We wish to determine the biaxial strain in the (0001) plane for which PtSeS (P3m1) has a mean nearest-neighbour distance of 2.481 Å, allowing a tolerance of 0.002 Å. Each trial is a calculation with rev-vdW-DF2, carried out in VASP. The search is restricted to the settings at which runs can be performed, namely -1.5, 0, +1.5 and +3 %.

We begin at 0 %, which yields 2.468 Å. As the value found so far is too low and stretching a crystal usually moves its atoms apart, the search continues with +3 %. The result at this setting is 2.495 Å. From a linear estimate based on the last two runs, the target should be reached at about +1.4 %. The run at +1.5 %, the nearest possible setting, gives 2.481 Å. This agrees with the target within the tolerance, and the search concludes.